To find the share of Ti replaced by Nb at which TiC (rock salt) has a density of 7.9 g/cm³ (within 0.1 g/cm³), I did a series of PBEsol runs with Quantum ESPRESSO. Bear in mind that the only settings available for runs are 0, 25, 50, 75 and 100 %.

A first calculation at 75 % came out at 7.2 g/cm³. Since the result is below the target and one run says nothing about the direction, I ran a second calculation at 50 %, which came to 6.5 g/cm³. Fitting a straight line to the last two runs points to about 100 %. The run at 100 %, as close to that as the settings allow, gave 7.9 g/cm³. That falls within the tolerance, so no further runs were needed.